The target is an ionisation energy of 5.474 eV for Bi5SbTe8Se (single layer), with a tolerance of 0.010 eV. The setting varied is the biaxial strain in its plane. Each run uses r2SCAN in GPAW 26.7.0. Calculations are available only at -2, -1, 0, +1 and +2 %.

The first run is at 0 %. It gives 5.451 eV. The value so far is below the target. The direction of change is not yet known. A second run at −2 % gives 5.311 eV. This step went in the wrong direction. A run on the other side, at +1 %, gives 5.505 eV. The target is 5.474 eV. It lies between the results of 0 % and +1 %, which are next to each other. Neither is close enough. The best available setting is 0 %, giving 5.451 eV. Interpolating between the two gives about +0.4 %.